Among 12 crystals that contain silicon, a crystal is sought with a volume per atom of 11.70 Å³, within a tolerance of 0.30 Å³. The volume per atom of each candidate is calculated in turn with PBE+U, using VASP.

The table below gives the mean atomic mass of every candidate, which is known in advance.

<table>
<tr><th>candidate</th><th>structure</th><th>mean atomic mass (u)</th></tr>
<tr><td>NaCrSi3O8</td><td>Pc</td><td>22.1</td></tr>
<tr><td>EuCu9Si4</td><td>I4/mcm</td><td>59.7</td></tr>
<tr><td>LiVSiO5</td><td>P2_1/m</td><td>20.7</td></tr>
<tr><td>Gd3Ni6Si4P2</td><td>Immm</td><td>66.5</td></tr>
<tr><td>EuCu8Si4</td><td>I4/m</td><td>59.4</td></tr>
<tr><td>CsCrSiO4</td><td>Pnma</td><td>39.6</td></tr>
<tr><td>EuPd6Si6</td><td>Ibam</td><td>73.8</td></tr>
<tr><td>HfZn2SiO6</td><td>R3</td><td>43.3</td></tr>
<tr><td>GdRe4Si2</td><td>P4_2/mnm</td><td>136.9</td></tr>
<tr><td>Gd3Ag4Si6</td><td>I4/mmm</td><td>82.4</td></tr>
<tr><td>BaCrSiO5</td><td>C2/c</td><td>37.2</td></tr>
<tr><td>Mg2NiSi2O7</td><td>P-42_1m</td><td>23.0</td></tr>
</table>

For crystals that contain silicon, earlier results suggest that a higher mean atomic mass usually accompanies a larger volume per atom, and the candidates are chosen with this in mind.

NaCrSi3O8 is calculated first and gives 13.71 Å³. Since the value exceeds the target, the next candidate should have a lower mean atomic mass. The choice falls on LiVSiO5 (20.7 u), which gives 11.82 Å³. The result matches the target of 11.70 Å³, so this crystal is the one sought.